The biaxial strain in the (0001) plane at which the strain normal to the plane of GaN (wurtzite) comes to -0.7 %, within 0.1 %, is sought. Calculations were performed with PBEsol in VASP 6.6.1. No settings other than -1.6, -0.8, +0.8 and +1.6 % were considered in the calculations.

The value obtained in the first run, at -1.6 %, is 0.8 %. The next run used +0.8 %, which gave -0.4 %. This setting was chosen on the side indicated by physics, since a crystal that is stretched in a plane usually gets thinner across it and the preceding value was too high. The last two runs, joined by a straight line, place the target at about +1.40 %. At +1.6 %, the nearest setting available, -0.8 % is obtained. This value lies within the tolerance, so the search was concluded after three runs.